We ask at which strain along [11-20] under uniaxial stress the volume per atom of InSe (R3m) reaches 29.14 Å³, within 0.03 Å³, and answer with PET-MAD-S 1.6+D3(BJ) calculations in UPET. The answer has to come from a fixed set of settings, because runs are possible only at -2, -1, 0, +1 and +2 %.

A first calculation at 0 % gives 29.29 Å³. So far the result is too high. We know that stretching a crystal usually gives it more volume. This points us to −1 %, and the run there gives 29.13 Å³. The result matches 29.14 Å³ within the tolerance, which ends the search.